## Matching a wanted elastic constant C12 within crystals of three elements

We look for a crystal with an elastic constant C12 of 40.24 GPa, give or take 5.00 GPa, among 12 crystals of three elements. Each candidate is calculated in turn with SevenNet-l3i5 in SevenNet 0.13.0.

The candidates and their mean nearest-neighbour distance, as known from earlier calculations, are these:

```
candidate,mean nearest-neighbour distance (Å)
Ti4Co5Pt (P4/mmm),2.5417
CdSiSb2 (I-42d),2.6781
Fe2SbP (P-6m2),2.4179
V2MnFe (P4/mmm),2.4825
MgSnAs2 (P3m1),2.6155
GaInAs2 (P-4m2),2.5573
YInCu2 (Heusler),2.8787
Co2NiRu2 (R3m),2.5259
GaInBi2 (P-4m2),2.8347
KAgBr2 (P-3m1),3.0590
Nb3Al3N8 (P-6),1.8801
CaSiB12 (P4/mmm),1.8578
```

In crystals of three elements, as earlier results show, the elastic constant C12 mostly decreases as the mean nearest-neighbour distance becomes larger. This served as our guide in the search.

1. For KAgBr2, the first candidate, the calculated elastic constant C12 is 20.19 GPa.
2. Too low, so we move to a smaller mean nearest-neighbour distance. The candidate GaInBi2 has 2.8347 Å and gives 26.81 GPa.
3. A linear estimate from the last two results gives a mean nearest-neighbour distance of about 2.3797 Å. The closest remaining candidate is Fe2SbP, at 2.4179 Å. It gives 146.57 GPa.
4. Too high, so we move to a larger mean nearest-neighbour distance. The candidate CdSiSb2 has 2.6781 Å and gives 35.67 GPa.

This crystal is the one the search was after. Finding it took four runs in total.